Search over strain along [11-20] under uniaxial stress for a set transverse strain in Li2F (CdI2 type)

Calculations with PBEsol, run in VASP 6.6.1, are used to find the strain along [11-20] under uniaxial stress at which Li2F (CdI2 type) has a transverse strain of -0.149 % to within 0.030 %. The choice of setting is confined to -1.6, -0.8, +0.8 and +1.6 %.

A first run at -0.8 % yields 0.128 %. With the result too high and given that a crystal that is stretched in one direction usually shrinks across it, the search moves to +1.6 %: -0.253 %. A linear estimate from the last two runs puts the target near +0.94 %. The closest setting available, +0.8 %, gives -0.129 %. The result is close enough to the target, and no further runs are needed.